To find a crystal with a density of 7.975 g/cm³ within 0.100 g/cm³ among 9 crystals that contain titanium, candidates are calculated one after another with PET-MAD-S 1.6 in UPET.

Each candidate comes with a known mean atomic mass, listed here.

```
candidate	mean atomic mass (u)
HfTiPC (P3m1)	67.3
TiNbCo4 (F-43m)	62.8
Ti3NbO8 (C2/m)	30.4
Ti7CN6 (R-3m)	30.8
Ti2AlAg (P3m1)	57.6
TiCu4Pt (F-43m)	82.9
ZrTi4N5 (I4/mmm)	35.3
Ti6Ni16Ge7 (Fm-3m)	59.8
Li2TiWO6 (P4/m)	34.2
```

Earlier results show a trend among crystals that contain titanium: the mean atomic mass and the density mostly rise together, so a higher mean atomic mass points to a higher density. The candidates are chosen accordingly.

The first candidate is TiCu4Pt, with a density of 10.852 g/cm³.

The value is too high, which points to a lower mean atomic mass. The next candidate, Ti2AlAg at 57.6 u, gives 5.659 g/cm³.

Joining the last two points by a straight line gives about 68.9 u as the mean atomic mass for the target. Among those left, HfTiPC at 67.3 u is nearest, with a result of 8.055 g/cm³.

This is the crystal sought, and the search ends.